This part concerns ZnCdTeSe (Pm). Using PBE calculations in VASP, I search for the biaxial strain in the (001) plane at which its volume per atom is 28.9 Å³, give or take 0.1 Å³. Runs are possible only at -2, -1, 0, +1 and +2 %, so the answer has to come from these settings.

My first calculation was at 0 %. The result is 29.6 Å³.

The value so far was too high. Since stretching a crystal usually gives it more volume, I moved to -2 %, on the side this points to, and obtained 28.9 Å³.

This result lies within the tolerance, and I ended the search at this point.